We wish to determine the strain along [010] under uniaxial stress that brings the density of AlGaIn2N4 (Pm) to 6.159 g/cm³, to within 0.004 g/cm³. The calculations are made in SIESTA with LDA. The available settings are limited to -1, 0, +1 and +2 %, and the answer must be sought among these.

The first run, at 0 %, gives 6.132 g/cm³. The current value is too low. From physics we expect the following: stretching a crystal usually lowers its density. Following this, we continue with −1 % and obtain 6.161 g/cm³. With this result the target is met within the tolerance. In total the search required two runs.